## The minimum direct gap of crystals with the wurtzite structure: a screening

This search goes through 10 crystals with the wurtzite structure to find a minimum direct gap of 0.82 eV, within 0.20 eV. We calculate the minimum direct gap with G0W0@PBE in VASP for one crystal at a time. PBEsol provides the relaxed crystal structures that these calculations start from. For every candidate, we already know the mean atomic mass, listed here:

| candidate | mean atomic mass (u) |
|---|---|
| BeTe | 68 |
| MgS | 28 |
| AgCl | 72 |
| SnS | 75 |
| LiI | 67 |
| LiCl | 21 |
| CuCl | 49 |
| BeS | 21 |
| AlP | 29 |
| GaP | 50 |

The choice follows a trend from earlier results for crystals with the wurtzite structure: those with a higher mean atomic mass mostly have a smaller minimum direct gap.

1. The search starts with LiCl, whose minimum direct gap comes out as 8.89 eV.
2. Since the value is too high, we choose SnS, with a higher mean atomic mass of 75 u. The calculation gives 0.93 eV.

This crystal is therefore the one the search looks for.